Which biaxial strain in the (001) plane brings the density of NiCu7 (C2/m) to 9.262 g/cm³, within 0.030 g/cm³, can be answered with PBEsol calculations in VASP, and that is what was done here. Keep in mind that the available settings are limited to -1.2, 0, +1.2 and +2.4 %.

The first run, at +2.4 %, gives 9.065 g/cm³. At this point the result is too low. We know that stretching a crystal usually lowers its density, so the search moves to 0 %, and that run gives 9.340 g/cm³.

From a straight line through the last two runs, the target should be met at around +0.7 %. The closest setting is +1.2 %, and it gives 9.199 g/cm³. Both 0 % and +1.2 % were run, and the target of 9.262 g/cm³ sits between their results, but neither is close enough to count. Of the two, +1.2 % is closer at 9.199 g/cm³. Drawing a straight line between the two results gives an estimate of about +0.7 %.

Here is the full list of runs, in the same order as I went through them above.

| strain (%) | density (g/cm³) |
|---|---|
| 2.4 | 9.065 |
| 0 | 9.340 |
| 1.2 | 9.199 |